Finding the biaxial strain in the (10-10) plane that gives AlGaIn2O6 (R3) a chosen band gap

The goal is to find the biaxial strain in the (10-10) plane that gives AlGaIn2O6 (R3) a band gap of 1.55 eV, within 0.03 eV. Calculations with PBE in SIESTA are used for this. The atomic positions and cells were relaxed with PBEsol beforehand. The set of possible settings is 0, +1.5, +3 and +4.5 %, and no others can be run.

The first run, at 0 %, gives 2.09 eV. A value above the target at the end of the range leaves only one direction open. The run with +3 % comes next and gives 1.76 eV. Following a straight line through the last two points, the target lies near +4.9 %. The next run is therefore at +4.5 %. It gives 1.56 eV. This value is close enough to 1.55 eV. No further runs are needed.